## Finding the biaxial strain in the (0001) plane that gives MoTe2 (P6_3/mmc) a chosen minimum direct gap

At which biaxial strain in the (0001) plane does the minimum direct gap of MoTe2 (P6_3/mmc) reach 0.913 eV, within 0.008 eV? This section answers the question with rev-vdW-DF2 calculations in VASP. You may choose only among -0.75, 0, +0.75 and +1.5 %, since no other settings can be run.

A first calculation at 0 % yields 1.025 eV. The result lies too high. One point alone does not show the trend, so we add a run at -0.75 %, which yields 1.084 eV. From the last two runs, a linear estimate gives about +1.42 %. The run at +1.5 %, the nearest setting available, yields 0.915 eV. This meets the tolerance, and the search finishes.